Among 11 crystals of space group Imm2, one with a band gap of 3.07 eV, within 0.05 eV, is sought. The band gap is obtained with rSCAN in VASP 6.6.1, one candidate per run. Before the present calculations, each structure was relaxed with PBEsol.

The following table gives the known mean atomic mass of each candidate.

```
candidate  mean atomic mass (u)
Ga2InAs2P                 72.51
Al2Ga3Sb5                 87.19
NiPt                     126.89
GaIn4As5                  90.36
SiGe3Sn2                  80.57
Al3SbAs2                  58.76
GaIn4P5                   68.39
VNiAu                    102.20
PtReTe2S2                116.77
GaIn4Sb5                 113.78
Al2Ga3N5                  33.32
```

The candidates are crystals of space group Imm2. For such crystals of space group Imm2, earlier results link a higher mean atomic mass with a smaller band gap in most cases. The choice relies on this link.

The first candidate is Al3SbAs2, with a band gap of 1.34 eV. To bring the value up, Al2Ga3N5 is calculated next, with a lower mean atomic mass of 33.32 u. It yields 3.10 eV. The result matches the target of 3.07 eV within the tolerance, so this crystal is the one sought.